This memo tracks a search: for Cr2Al (I4/mmm), what pressure brings the lattice parameter c to 8.5934 Å within 0.0050 Å? Each run uses optB88-vdW in VASP. We can run the calculations at 0, 2, 4 and 6 GPa and at no other settings.

The first run, at 0 GPa, gives 8.6622 Å. So far the result is too high. We know that pressure usually shortens the lattice parameters, so that points to 2 GPa as the next setting. It gives 8.6259 Å. A straight line through the last two runs reaches the target at about 3.8 GPa. The nearest available setting is 4 GPa, which gives 8.5904 Å. Good enough: it is inside the tolerance band around 8.5934 Å, so no further runs are needed.